Matching a target Young's modulus among crystals of space group P422

This search looked for a crystal among 8 crystals of space group P422 whose Young's modulus came to 65 GPa within 10 GPa, calculating each candidate in turn with SevenNet-l3i5 in SevenNet.

Earlier calculations had already given the mean nearest-neighbour distance of every candidate. These values were as follows.

| candidate | mean nearest-neighbour distance (Å) |
|---|---|
| Cr8BC3 | 2.12 |
| Hf8Al3Ga | 2.80 |
| Hf8AlGa3 | 2.79 |
| TaNbS8 | 2.26 |
| ZrMoS8 | 2.25 |
| Cr8B3C | 2.15 |
| In8NiCuAg2 | 2.83 |
| ZrMoSe8 | 2.57 |

The choice of candidates followed earlier results for crystals of space group P422, in which a larger mean nearest-neighbour distance mostly came with a lower Young's modulus.

ZrMoSe8 was calculated first and gave 44 GPa.

A result that low called for a smaller mean nearest-neighbour distance. The next candidate, TaNbS8, with a mean nearest-neighbour distance of 2.26 Å, gave 74 GPa.

With this result, the crystal that had been sought was found after two runs.